Worked example: searching crystals that contain carbon for a given density

Using GPAW and PBE, the density of 16 crystals that contain carbon is calculated candidate by candidate until one reaches 4.25 g/cm³ within 0.30 g/cm³.

The mean atomic mass of each candidate is already known and listed below.

| candidate | structure | mean atomic mass (u) |
|---|---|---|
| TaGaC2 | R3m | 68.67 |
| Y2C | R-3m | 63.27 |
| TaWC2 | R-3m | 97.20 |
| ZrTa3C4 | Pmm2 | 85.26 |
| Al8Si3C3 | Cm | 24.01 |
| Si5Ge3C4 | P3m1 | 33.86 |
| TiTaVC | R3m | 72.94 |
| YB2C2 | P4/mbm | 26.91 |
| GeC | WC type | 42.32 |
| Nb4ZnPbC2 | P-6m2 | 83.53 |
| Zr4HgGeC2 | P-6m2 | 82.77 |
| SrLi4TeC | R3m | 36.43 |
| Ti3Ge3SnC | Cm | 61.53 |
| ScNbC2 | P4/mmm | 40.47 |
| SnPb2C | P6_3mc | 136.28 |
| NiCO3 | R-3c | 23.74 |

To guide the choice, we use a trend from earlier results for crystals that contain carbon: those with a higher mean atomic mass mostly have a higher density.

A first calculation on Y2C returns 4.58 g/cm³. To bring the value down, Ti3Ge3SnC is calculated (mean atomic mass 61.53 u, lower): 6.03 g/cm³. The value for Ti3Ge3SnC went the wrong way, which shows that mean atomic mass alone does not decide the outcome. We go on. To bring the value down, GeC is calculated (mean atomic mass 42.32 u, lower): 6.20 g/cm³. Contrary to expectation, GeC takes us further from the target, a sign that mean atomic mass is not all that counts. We continue searching. To bring the result down, the search picks a crystal with a lower mean atomic mass: NiCO3 (23.74 u). It gives 4.28 g/cm³. That result matches the target of 4.25 g/cm³, and the search stops after four runs.